This search examines 13 crystals that contain vanadium for an elastic constant C33 of 311 GPa, with a tolerance of 10 GPa. Each candidate is calculated individually with SevenNet-l3i5, using SevenNet. The candidates and their formation energy, as known from earlier calculations, are given in the table below.

| candidate | structure | formation energy (eV/atom) |
|---|---|---|
| TaNbVN3 | P3m1 | -1.0282 |
| Hf2VC3 | P-3m1 | -0.7712 |
| Hf2V2SiGe | P4mm | -0.6892 |
| V2MnRu | P4/mmm | -0.3359 |
| TaVCo6 | P-6m2 | -0.2233 |
| VSi2C3 | P3m1 | -0.1007 |
| Zr4TaV3C4N4 | P3m1 | -0.6384 |
| TaNbVC3 | P3m1 | -0.5219 |
| TiV2MoN4 | P3m1 | -1.0247 |
| Zr3VMo2N6 | P3m1 | -0.9216 |
| ZrVB2 | P4/mmm | -0.1037 |
| NbVCo3Cu3 | P-4m2 | 0.0299 |
| Ti3VCN3 | P4mm | -1.3786 |

For crystals that contain vanadium, earlier results indicate that the elastic constant C33 is mostly lower where the formation energy is higher. This trend is used to choose the next candidate.

The first candidate is TiV2MoN4, with a calculated elastic constant C33 of 617 GPa. As the result exceeds the target, the next candidate should have a higher formation energy. NbVCo3Cu3, at 0.0299 eV/atom, is chosen and yields 251 GPa. The last two results, joined by a straight line, point to a formation energy of about -0.1430 eV/atom. Calculation for the nearest remaining candidate, ZrVB2 with -0.1037 eV/atom, returns 423 GPa. A linear estimate from the two latest results gives a formation energy of approximately -0.0167 eV/atom. Of the candidates not yet calculated, VSi2C3 lies nearest at -0.1007 eV/atom, and it yields 315 GPa. The search among the crystals is therefore complete, with this crystal meeting the target of 311 GPa.